Calculations with PBEsol in the unnamed code are used to locate the pressure at which the shortest interatomic distance of Co (hcp) reaches 2.442 Å to within 0.001 Å. Runs are limited to -1, 0, 0.3, 0.7, 1.5, 3, 5, 7.5 and 10 GPa, and no intermediate settings are available.

The first run, at 10 GPa, gives 2.409 Å. So far the value is too low. It is known that pressure usually brings the atoms closer together. The search therefore moves to 7.5 GPa, which gives 2.416 Å. From the last two runs, a linear estimate puts the target at roughly −1.79 GPa. The run at −1 GPa, the nearest available setting, gives 2.442 Å. The deviation from the target is now within the tolerance. In all, three runs were made.